**Search over biaxial strain in its plane for a target mean nearest-neighbour distance of C (single layer)**

Wanted is the biaxial strain in its plane at which the mean nearest-neighbour distance of C (single layer) comes to 1.439 Å, give or take 0.002 Å. The answer comes from calculations with SCAN in VASP 6.6.1. Runs are possible only at -1.6, -0.8, 0, +0.8 and +1.6 %.

At −1.6 %, the first calculation gives 1.394 Å. So far the value is too low. It is known that stretching a crystal usually moves its atoms apart. This points to −0.8 % as the next setting. The result is 1.405 Å. A straight line through the last two runs reaches the target near +1.67 %. The nearest available setting is +1.6 %, which gives 1.439 Å. The result is close enough to the target. No further runs are needed.